Question: which of 13 iodine-doped crystals has a substitution energy of −0.86 eV, within 0.09 eV? The substitution energy is calculated with PBE+D3(BJ) in VASP, one candidate at a time.

Table: distance to the site's neighbours for each candidate, from earlier calculations.

| candidate | crystal structure | defect | mean distance to neighbours (Å) |
|---|---|---|---|
| Sn2TeS3 | P3m1 | I-doped, cell of 24 atoms | 3.1194 |
| NbWTe2Se2 | P3m1 | I-doped, cell of 24 atoms | 2.8121 |
| Sn2SeS3 | P3m1 | I-doped, cell of 24 atoms | 3.0253 |
| W3MoSe5S3 | P3m1 | I-doped, cell of 36 atoms | 2.7945 |
| Hf2TiSe3S3 | P3m1 | I-doped, cell of 36 atoms | 2.8420 |
| Sb2Se3 | Pnma | I-doped, cell of 40 atoms | 3.0541 |
| HfPt2Te5Se | P3m1 | I-doped, cell of 36 atoms | 2.7952 |
| InSbTe2Se | R3m | I-doped, cell of 35 atoms | 3.2740 |
| ZrHf3Se8 | P-3m1 | I-doped, cell of 36 atoms | 2.9611 |
| Sn2TeSeS2 | P3m1 | I-doped, +1% biaxial strain in the (0001) plane, cell of 24 atoms | 3.0903 |
| GaInSeS | R3m | I-doped, cell of 28 atoms | 2.8250 |
| NbWMo2S8 | Pmm2 | I-doped, cell of 24 atoms | 2.7445 |
| ReSnS4 | P-6m2 | I-doped, cell of 24 atoms | 2.7855 |

For iodine-doped crystals, a larger distance to the site's neighbours has mostly gone with a lower substitution energy in earlier results, and the choice follows this.

For I-doped NbWMo2S8, the first candidate, the substitution energy is 0.75 eV. Too high, so next a crystal with a larger distance to the site's neighbours: I-doped Sb2Se3, at 3.0541 Å. It gives 0.31 eV. To lower the result, the next crystal has a larger distance to the site's neighbours: I-doped Sn2TeS3, 3.1194 Å, giving −0.86 eV. The search is over: this is the crystal sought. Total: three runs.